### Tuning the density of WMoTe2Se2 (P3m1) by biaxial strain in the (0001) plane

This search concerns WMoTe2Se2 (P3m1): which biaxial strain in the (0001) plane gives a density of 8.178 g/cm³, within 0.020 g/cm³? Each run is a PET-MAD-S 1.6+D3(BJ) calculation in UPET. We can only run the calculations at 0, +0.75, +1.5 and +2.25 %.

First setting: 0 %. Result: 8.413 g/cm³. Because stretching a crystal usually lowers its density and the current value is too high, the next setting to try is +1.5 %. This yields 8.216 g/cm³. Right direction, but still short. Going on to +2.25 % gives 8.117 g/cm³. Neither +1.5 % nor +2.25 % gives a result within the tolerance, although the target of 8.178 g/cm³ lies between them and they are neighbours. The better of the two is +1.5 % with 8.216 g/cm³. A straight line through both results crosses the target near +1.79 %.

The table below lists all runs described above, in the order in which they were made.

```
strain (%)  density (g/cm³)
0                     8.413
1.5                   8.216
2.25                  8.117
```